This study identifies, by calculation, the biaxial strain in the (110) plane required for the volume per atom of KLaZrSnO6 (I-4) to equal 13.442 Å³ within 0.040 Å³. All runs use r2SCAN as implemented in VASP 6.6.1. The search is restricted to the discrete settings -2, -1, 0, +1 and +2 %.

A first run is performed at 0 % and gives 13.592 Å³. The present value is too high. Because stretching a crystal usually gives it more volume, the appropriate next setting is -2 %, and this yields 13.249 Å³.

The last two runs, joined by a straight line, indicate a setting of about -0.9 %. The nearest available choice is -1 %, returning 13.417 Å³. The search is complete: -1 % gives 13.417 Å³, meeting the target after three runs.